## Exercise: searching crystals of space group P-4m2 for a wanted band gap

Which crystal has a band gap of 2.6 eV, within 0.1 eV? There are 10 crystals of space group P-4m2 to choose from. We calculate the band gap for one at a time, with r2SCAN+rVV10 in VASP. Before these calculations, the structures had been relaxed with PBEsol.

The table lists the known mean atomic mass of each candidate.

```
candidate,mean atomic mass (u)
NiPd2IrGe2,102
HfTiO4,48
AlFeCu3Pd3,74
ZrTiS4,45
InAlSb2,96
ZrHfO4,56
NbAlO4,31
GaInAs2,84
CsLiSnN2,57
LiGaTe2,83
```

Among crystals of space group P-4m2, a higher mean atomic mass mostly goes with a smaller band gap. This is known from earlier results, and it guides our choice.

The search begins with LiGaTe2, which gives 1.0 eV. This is too low. So we pick a crystal with a lower mean atomic mass: CsLiSnN2, with 57 u. It gives 0.8 eV. The value for CsLiSnN2 went away from the target. The mean atomic mass is clearly not the only factor. The search continues. We are too low. A crystal with a lower mean atomic mass should help. NbAlO4 has 31 u and gives 2.6 eV. This crystal is the one we were looking for.